# Reaching a target volume per atom for PbSe (rock salt) by varying the biaxial strain in the plane normal to [111]

At which biaxial strain in the plane normal to [111] does the volume per atom of PbSe (rock salt) reach 29.78 Å³, within 0.07 Å³? We answer this with PBE calculations in the unnamed code. Runs are only possible at the following settings: -2.08, -0.83, 0, +1.67 and +2.5 %.

Our first run is at 0 % and gives 30.04 Å³. It is well established that stretching a crystal usually gives it more volume. With the current value too high, the sensible next choice is -2.08 %, and it yields 29.41 Å³. From a linear estimate based on the last two runs, the target lies at about -0.86 %. Running at -0.83 %, the nearest available setting, yields 29.79 Å³. With the result inside the tolerance around the target of 29.78 Å³, the search is complete.